Calculations with LDA in CP2K 2026.2 were performed for one candidate at a time, to identify which of 10 arsenic-doped crystals that contain tin has a substitution energy of 0.335 eV within 0.050 eV.

The table below lists the distance to the site's neighbours of each candidate as known from earlier calculations.

| candidate | crystal structure | defect | mean distance to neighbours (Å) |
|---|---|---|---|
| Si3Ge2SnC2 | Pmm2 | As-doped, +3% biaxial strain in the (001) plane, cell of 32 atoms | 2.4659 |
| MoSnSe4 | P-6m2 | As-doped, cell of 24 atoms | 2.5711 |
| Si5Sn | P3m1 | As-doped, cell of 24 atoms | 2.5119 |
| Sn2TeS3 | R-3m | As-doped, cell of 24 atoms | 2.7327 |
| Sn3Te2Se | P-3m1 | As-doped, cell of 24 atoms | 2.8923 |
| SiGeSn2 | P3m1 | As-doped, cell of 32 atoms | 2.6645 |
| GeSn | P3m1 | As-doped, cell of 24 atoms | 2.6235 |
| Ge2Sn3 | R-3m | As-doped, cell of 30 atoms | 2.6403 |
| SiGe3Sn2 | P3m1 | As-doped, cell of 24 atoms | 2.5762 |
| MgSnTeS | R3m | As-doped, cell of 52 atoms | 2.7322 |

Within arsenic-doped crystals that contain tin, earlier results link a larger distance to the site's neighbours to a higher substitution energy in most cases. The candidates were chosen on this basis. The calculation for As-doped MoSnSe4, taken first, yields 0.896 eV. The value lies above the target. As-doped Si3Ge2SnC2, whose distance to the site's neighbours is smaller at 2.4659 Å, was calculated next and gives −0.234 eV. Linear estimate: a distance to the site's neighbours of about 2.5189 Å. Nearest remaining candidate: As-doped Si5Sn, with 2.5119 Å. Result: 0.342 eV. The result matches the target of 0.335 eV within the tolerance, so this is the crystal sought.